Using VASP 6.6.1 with HSE06, we search for the thickness of a film with (110) faces that brings the ionisation energy of BeS (zinc blende) to 7.25 eV within 0.01 eV. These calculations start from structures relaxed with PBE. The accessible settings are restricted to 5.2, 8.6, 12.1 and 15.5 Å.

The first run, at 12.1 Å, gives 7.16 eV. Too low, but a single point leaves the direction open, so a second run follows at 8.6 Å. It yields 7.20 eV. The step was too small, though correctly directed. The next run, at 5.2 Å, gives 7.25 eV. No further adjustment is required, as this result meets the tolerance.